### Finding a crystal with a wanted minimum direct gap among crystals of three elements

The aim is to find, among 11 crystals of three elements, a crystal whose minimum direct gap is 2.847 eV within 0.100 eV. Each candidate is calculated in turn with MS-PBEl in VASP 6.6.1. Each candidate's mean nearest-neighbour distance is known from earlier calculations and appears in the following table.

```
candidate         mean nearest-neighbour distance (Å)
Mg2TeSe (P-4m2)                                 2.673
Ge3SnO8 (Immm)                                  1.907
CsYO2 (P6_3/mmc)                                2.434
LiYO2 (P6_3/mmc)                                1.907
GaCuSe2 (I-42d)                                 2.423
TiSiO4 (I-4m2)                                  1.807
ZnCd3Se4 (P-43m)                                2.563
MgCdS2 (P4/mmm)                                 2.690
Si2N2O (Cmc2_1)                                 1.672
MgGeAs2 (I-42d)                                 2.501
YCuO2 (P6_3/mmc)                                1.947
```

Within crystals of three elements, mean nearest-neighbour distance and minimum direct gap mostly move in opposite directions in earlier results, with a larger mean nearest-neighbour distance giving a smaller minimum direct gap. This guides which candidate comes next.

The search starts with Ge3SnO8, which gives 1.483 eV.

That is too low, so a crystal with a smaller mean nearest-neighbour distance comes next: Si2N2O, with 1.672 Å. It gives 5.545 eV.

By a straight line through the last two results, the target lies at a mean nearest-neighbour distance of roughly 1.828 Å. Next is TiSiO4 (1.807 Å), with a result of 2.765 eV.

It is therefore the crystal that was sought, and no further candidates need checking.